The question here is at which pressure the volume per atom of Ni4Si3Ge (P2_1) reaches 12.445 Å³, within 0.030 Å³. I answered it with PBE calculations in SIESTA 5.4.2. Only a fixed set of settings could be run, namely 0, 2, 4, 6 and 8 GPa.

A first run at 0 GPa resulted in 12.605 Å³. It is known that pressure lowers the volume per atom. Because the current value was too high, this pointed to 2 GPa as the next setting, and the run there gave 12.459 Å³. With this value inside the tolerance, I ended the search, having made two runs.